We searched for the biaxial strain in the (001) plane at which the mean nearest-neighbour distance of KLaSn2O6 (P4/mmm) equals 2.206 Å to within 0.001 Å. All runs used PBEsol as implemented in Quantum ESPRESSO. Runs can be performed at 0, +0.8, +1.6 and +2.4 %, and at no other setting.

The initial run at 0 % resulted in 2.187 Å. So far the result is too low. It is known that stretching a crystal usually moves its atoms apart. The search therefore moves to +0.8 %. There the value is 2.193 Å. Drawing a straight line through the last two results gives about +2.53 % for the target. The closest setting available, +2.4 %, gave 2.206 Å. This lies within the tolerance of the target value. No further runs are needed.